To find which of 11 crystals of space group C2/m reaches a transverse speed of sound of 2.78 km/s (within 0.10 km/s), candidates were run one by one with r2SCAN in the unnamed plane-wave code. The mean atomic mass of every candidate is already known and is listed below.

```
candidate,mean atomic mass (u)
GeSn2Te4,117
SiGe,50
ZnCdHgO3,71
Ta4NbMo,152
Cs2CuAuO2,93
ReGe2,110
CaMg2Hg3O6,66
GdGa3O6,46
Sc4AlInN6,34
FeRu5Sn6,106
Ca2Mg4Te3S3,55
```

Among crystals of space group C2/m, a higher mean atomic mass has mostly gone with a lower transverse speed of sound in earlier results, and the search uses this as a guide. The first candidate is Cs2CuAuO2, and its transverse speed of sound comes out as 1.08 km/s. Since the result falls short, GdGa3O6 is chosen for its lower mean atomic mass of 46 u. Result: 3.19 km/s. The next choice follows a straight line through the last two results, which reaches the target at a mean atomic mass near 55 u. Nearest remaining is Ca2Mg4Te3S3 (55 u), with 2.78 km/s. The crystal meets the requirement, so no further candidates are checked. Total: three runs.